This search aimed to find the biaxial strain in the (001) plane that brings the density of EuTa2O6 (P4/mmm) to 8.11 g/cm³, within 0.01 g/cm³. All runs used PET-OMat-S in UPET. Calculations could be set up at -2.4, -1.6, -0.8 and 0 % and at no other settings.

The first run, at 0 %, gave 8.03 g/cm³. Because stretching a crystal usually lowers its density and the last result was too low, the next setting followed directly: -0.8 %. Its run gave 8.12 g/cm³.

This was within the tolerance, so the search ended after two runs. Interpolating between the runs put the exact value of 8.11 g/cm³ at about -0.711 %.